The target is a transverse speed of sound of 1.64 km/s, with a tolerance of 0.10 km/s, among 13 crystals of space group P3m1. Each candidate is calculated in turn with PET-OMat-S in UPET.

The mean atomic mass is already known for every candidate and is listed below.

```
candidate    mean atomic mass (u)
MgCd2Se2S                    73.2
Al2NiAu                      77.4
HfTaVC3                      74.4
HfMoSi2C4                    47.3
In4Au3Sn2                   143.1
MnFe2Co                      56.4
Mn2Fe3Co                     56.1
Si4GeC5                      24.5
CdCuO2                       52.0
Cd2Hg2Te3Se                 136.0
Cd4Se3S                      89.8
MgZnCd2S4                    55.3
B3SbAsP                      43.3
```

Among crystals of space group P3m1, a higher mean atomic mass has mostly gone with a lower transverse speed of sound in earlier results, and the search uses this as a guide.

A first calculation for In4Au3Sn2 yields a transverse speed of sound of 1.29 km/s.

The result falls short of the target. Moving to a lower mean atomic mass, the next candidate is Cd2Hg2Te3Se (136.0 u), which gives 1.42 km/s.

Since the value is below the target, a candidate with a lower mean atomic mass is chosen: Al2NiAu, at 77.4 u. Its result is 1.96 km/s.

With the result too high, Cd4Se3S follows, having a higher mean atomic mass of 89.8 u. It gives 1.74 km/s.

With this result, the search has found its crystal.